Using r2SCAN in the unnamed code, we look for the biaxial strain in the (0001) plane that gives Ti2InC (P6_3/mmc) a density of 6.25 g/cm³, within 0.01 g/cm³. We are restricted to the settings -1, 0, +1 and +2 %, since these are the only ones for which calculations can be run.

We begin at 0 % and obtain 6.15 g/cm³. It helps here to recall that stretching a crystal usually lowers its density. The value obtained so far is too low, so the next run uses -1 %, on the side this indicates, and yields 6.25 g/cm³. This is close enough to the target, and no further run is needed.